# Matching a target bulk modulus within a set of crystals of space group Imm2

Search among 8 crystals of space group Imm2 for a bulk modulus of 122.71 GPa, within 7.00 GPa. Method: SevenNet-0 in SevenNet 0.13.0, one candidate per run. Volume per atom from earlier calculations, by candidate:

<table>
<tr><th>candidate</th><th>volume per atom (Å³)</th></tr>
<tr><td>Ba2Sr2BiSb</td><td>42.42</td></tr>
<tr><td>Ti4TaCN4</td><td>9.94</td></tr>
<tr><td>VMo3Si4Ge4</td><td>14.30</td></tr>
<tr><td>ScTa2AlO8</td><td>11.39</td></tr>
<tr><td>Nb2CN</td><td>11.52</td></tr>
<tr><td>ZrHfTiN3</td><td>11.30</td></tr>
<tr><td>TaNbAsP</td><td>17.00</td></tr>
<tr><td>NbAlO4</td><td>17.24</td></tr>
</table>

Earlier results for crystals of space group Imm2 show that those with a larger volume per atom mostly have a lower bulk modulus. This guides the choice of candidates.

1. Candidate 1, VMo3Si4Ge4: bulk modulus 178.58 GPa.
2. A candidate with a larger volume per atom should bring the value down. The next one is NbAlO4, whose volume per atom is 17.24 Å³, and it gives 120.43 GPa.

This crystal is the one sought. Search complete.